To find which of 12 crystals that contain aluminium reaches a band gap of 5.76 eV (within 0.20 eV), I calculated candidates one after the other using r2SCAN0 in VASP 6.6.1. For the geometries, I used structures relaxed with PBEsol.

Each candidate's mean atomic mass was known in advance:

| candidate | mean atomic mass (u) |
|---|---|
| KZr2AlO6 (Amm2) | 34.45 |
| Al4Sb3P (Amm2) | 63.02 |
| KHf2AlO6 (Amm2) | 51.91 |
| Al3SbAsP (P3m1) | 51.43 |
| InAlSb2 (Pmc2_1) | 96.33 |
| AlInAs2 (P-4m2) | 72.91 |
| KTi2AlO6 (Amm2) | 25.78 |
| AlAsO4 (I-4) | 27.65 |
| TaAlO4 (Cmmm) | 45.32 |
| ScAlO3 (R32) | 23.99 |
| GaAlAs2 (P3m1) | 61.64 |
| AlBSb2 (P-4m2) | 70.33 |

Earlier results for crystals that contain aluminium show that those with a higher mean atomic mass mostly have a smaller band gap, so I used that to guide the choice.

Starting with KHf2AlO6, I got a band gap of 5.53 eV. With the result too low, TaAlO4 came next because of its lower mean atomic mass (45.32 u). It gave 4.51 eV. Against the rule of thumb, TaAlO4 took the result further from the target, which shows that the mean atomic mass isn't all that matters. To bring the value up, I chose KZr2AlO6, with a lower mean atomic mass of 34.45 u, and it gave 5.65 eV. That matches the target of 5.76 eV, so the search among the crystals ended here after three runs.